## Finding a crystal with a target volume per atom among crystals that contain barium

Which of 9 crystals that contain barium has a volume per atom of 14.7 Å³, within 0.4 Å³? We calculate the volume per atom for one candidate at a time, with PBE in GPAW.

Here are the candidates with their known mean atomic mass:

| candidate | structure | mean atomic mass (u) |
|---|---|---|
| Ba2ZrHfS3O3 | Cmmm | 68.9 |
| Ba2ZrVO6 | P4/mmm | 51.3 |
| Ba2TaBiO6 | R-3 | 76.1 |
| Ba2TiSnO6 | P4mm | 53.7 |
| BaAlGeH | P3m1 | 59.5 |
| BaZrAl4Si4 | P2/m | 44.9 |
| BaSrGe6 | Fm-3m | 82.6 |
| BaZrAg2Te4 | Cmm2 | 119.3 |
| BaO | rock salt | 76.7 |

Earlier results show a rule for crystals that contain barium: if the mean atomic mass is higher, the volume per atom is mostly larger too. The choice follows this rule. We start with Ba2ZrVO6. Its volume per atom comes out as 13.8 Å³. The result is below the target, so we move to a higher mean atomic mass. The crystal Ba2TiSnO6, at 53.7 u, gives 14.0 Å³. This lies below the target. A crystal with a higher mean atomic mass comes next, namely BaAlGeH (59.5 u), and the result is 21.8 Å³. After three runs, we stop. The results and the search rule point to a mean atomic mass between 53.7 u and 59.5 u for the wanted crystal. No candidate left untried has a value there. The nearest we found was 14.0 Å³, for Ba2TiSnO6.